At which biaxial strain in the (001) plane does the volume per atom of Al5GaAs6 (Pmm2) reach 22.1 Å³, within 0.1 Å³? Calculations with LDA in CP2K are used to find it. Only the settings -1.2, 0, +1.2 and +2.4 % are available for runs.

A first calculation at +2.4 % yields 22.8 Å³. Because stretching a crystal usually gives it more volume, a value that is too high calls for a move toward 0 %. That run gives 22.3 Å³. The last two results, joined by a straight line, reach the target at about −1.0 %. At −1.2 %, the nearest available setting, the result is 22.0 Å³. This is within the tolerance, and the search ends after three runs.